A volume per atom of 27.91 Å³, within 0.20 Å³, is targeted for Cs2InAgCl6 (Fm-3m) by varying the share of Cl replaced by Br. All runs were made in the unnamed code with PBEsol. Calculations can be carried out at 0, 16.7, 50, 83.3 and 100 % only.

At 50 %, a value of 30.25 Å³ is obtained. This is too high, and from one run the direction to go is not known, so a second run is made at 0 %. It gives 27.99 Å³. This falls within the tolerance, so the search is complete after two runs.